### Setting pressure to reach a given volume per atom in Pd2Pt2Si3Ge (Pm)

At which pressure does Pd2Pt2Si3Ge (Pm) have a volume per atom of 14.77 Å³, within 0.07 Å³? To be answered by PBEsol calculations in SIESTA 5.4.2. Runs are available only at 0, 5, 10, 15 and 20 GPa.

Initial setting 20 GPa, result 13.82 Å³. 10 GPa was chosen next because pressure lowers the volume per atom and the value so far is too low. It gives 14.40 Å³. Estimate by straight line: 3.6 GPa. Next run at 5 GPa: 14.76 Å³. That meets the tolerance. No further runs needed.